Finding the biaxial strain in the (001) plane that gives SrCa2F6 (I4/mmm) the wanted volume per atom

We look for the biaxial strain in the (001) plane that gives SrCa2F6 (I4/mmm) a volume per atom of 15.05 Å³, within 0.04 Å³. Each run is a PBE calculation in the unnamed code. The available settings are -2, -1, 0, +1 and +2 %. No other values can be used.

Run 1 is at 0 %. We get 14.87 Å³. So far the result is too low. We use a known fact here: stretching a crystal usually gives it more volume. This points to +1 %, which gives 15.08 Å³.

That meets the target of 15.05 Å³. No more runs are needed. If we interpolate between the runs, we get exactly 15.05 Å³ at about +0.86 %.